Finding the pressure at which GaCuO2 (R-3m) reaches a given entropy at 298 K

We wish to determine the pressure for which GaCuO2 (R-3m) has an entropy at 298 K of 19.65 J/(K·mol of atoms), allowing a tolerance of 0.10 J/(K·mol of atoms). Each trial is a calculation with PBEsol, carried out in VASP. Runs may be carried out at 0, 5, 10, 15 and 20 GPa, and at no other settings.

Starting at 0 GPa, we obtain 20.80 J/(K·mol of atoms). The first run was made at the extreme setting, and the value obtained is too high. Only settings on one side remain, so 10 GPa is taken next. It gives 19.66 J/(K·mol of atoms). This lies within the tolerance of the target, and the search ends here after two runs.